# A worked example: the lattice parameter a of As2Te3 (C2/m) as a function of the share of Te replaced by Bi

Here we want to know what share of Te replaced by Bi brings the lattice parameter a of As2Te3 (C2/m) to 14.3687 Å, within a tolerance of 0.0800 Å. Each step is a calculation with rVV10 using the unnamed plane-wave code. Before you choose, check which settings are available. The calculations exist only for 0, 5.56, 8.33 and 16.67 %.

Starting at 0 %, the result is 14.5473 Å. At this point the search has one direction open: the first run used an end setting and its value was too high. So 8.33 % is next, and it gives 14.1273 Å.

From the last two runs, a linear estimate puts the target at roughly 3.5 %. We take 5.56 %, the nearest available setting, and obtain 14.1342 Å. The search ends without a match. The target of 14.3687 Å lies between the results for 0 % and 5.56 %, which are neighbouring settings, but neither result is within the tolerance. The closer one is 0 %, with 14.5473 Å. A straight line between the two results reaches the target at about 2.4 %.